**A search of crystals of space group Cmcm that contain silicon for a chosen transverse speed of sound**

Which of 10 crystals of space group Cmcm that contain silicon comes to a transverse speed of sound of 3.73 km/s, give or take 0.10 km/s? To find out, MACE-MPA-0 calculations in MACE 0.3.16 are run for one candidate at a time.

For each candidate, the table gives the mean atomic mass, which is known in advance.

```
candidate  mean atomic mass (u)
YRe2SiB                   100.0
EuRh2SiAs                  92.2
HfSi2                      78.2
Al2SiO5                    20.3
Pt3SiGe                   137.2
HfMnSi                     87.2
Li4SiO4                    13.3
Pt3Si2                    128.3
WSiSn                     110.2
Si                         28.1
```

The choice is guided by earlier results for crystals of space group Cmcm that contain silicon, in which the transverse speed of sound mostly falls as the mean atomic mass rises. First to be calculated is EuRh2SiAs, which comes out at 2.37 km/s. That is too low, so a crystal with a lower mean atomic mass is chosen next: Al2SiO5, whose mean atomic mass is 20.3 u. It gives 5.78 km/s. The last two results, taken on a straight line, point to a mean atomic mass of about 63.5 u, so HfSi2 is chosen, whose mean atomic mass of 78.2 u is closest among those left. It gives 3.73 km/s. The result lies within the allowed deviation from the target, and this crystal ends the search.